**Matching a chosen work function among films that contain platinum: a worked exercise**

The task is to find, among 12 films that contain platinum, a crystal with a work function of 4.58 eV, within 0.04 eV. The work function is computed for one candidate after another, using PBEsol in VASP 6.6.1. Earlier calculations provide one number per candidate, the mean nearest-neighbour distance. The table shows them.

\begin{tabular}{lrrr}
\hline
candidate & crystal structure & film & mean nearest-neighbour distance (Å) \\
\hline
Cu5Pt(10-10) & P-3m1 & 6.8 Å & 2.4664 \\
NiPtSiGe(100) & Pmn2\_1 & 3.6 Å & 2.3625 \\
Fe3Ni2Pt(100) & Cmmm & 3.6 Å & 2.4100 \\
In2Pt(111) & antifluorite & 3.7 Å & 2.7182 \\
Ni2Pt2SiGe(11-20) & P3m1 & 3.9 Å & 2.3249 \\
NbPt2(010) & Immm & 5.9 Å & 2.7407 \\
PtGe2(100) & Pnnm & 14.4 Å & 2.4696 \\
PrPt3(111) & Cu3Au type & 4.7 Å & 2.7852 \\
Al4Co2NiPt(110) & P4/mmm & 4.0 Å & 2.4686 \\
PdPtSi2(100) & Pmn2\_1 & 3.5 Å & 2.4067 \\
Nb2PtRu(110) & P4/mmm & 8.1 Å & 2.6567 \\
Fe2PdPt(100) & I4/mmm & 5.7 Å & 2.5955 \\
\hline
\end{tabular}

Among films that contain platinum, a larger mean nearest-neighbour distance mostly goes with a smaller work function. This is known from earlier results. It helps us choose the next candidate. We start with Fe2PdPt(100). The calculation gives 4.91 eV. This is too high. So we choose a crystal with a larger mean nearest-neighbour distance: NbPt2(010), with 2.7407 Å. It gives 4.59 eV. The value matches the target within the tolerance. This crystal is the one sought, found after two runs.